The biaxial strain in the (0001) plane at which the elastic constant C33 of NaInO2 (R-3m) reaches 127 GPa within 2 GPa is sought. It is determined by PBEsol calculations with Quantum ESPRESSO 7.5. Only 0, +1.2, +2.4 and +3.6 % are supported as settings for new runs.

The first run, at 0 %, gives 147 GPa.

With the end of the range already tried and found too high, the remaining settings all lay on one side. Of these, +2.4 % was chosen next. It gave 127 GPa.

The target of 127 GPa is thus met within the tolerance, and the search is concluded after two runs.